# LaYAl2O6 (I-42m): finding the strain along [001] under uniaxial stress that gives the wanted mean nearest-neighbour distance

Target: a mean nearest-neighbour distance of 1.999 Å for LaYAl2O6 (I-42m), within 0.001 Å. To get there, the strain along [001] under uniaxial stress is changed and each run is calculated in VASP 6.6.1 with PBEsol. Runs can be done only at -1, -0.5, 0, +0.5 and +1 %.

Beginning with 0 %, the value comes out at 1.993 Å. Current value too low. As stretching a crystal usually moves its atoms apart, +0.5 % is the setting to try now. It gives 1.997 Å. Not yet at the target, though the trend is right. At +1 % the result is 1.999 Å. This meets the target of 1.999 Å. Search ends.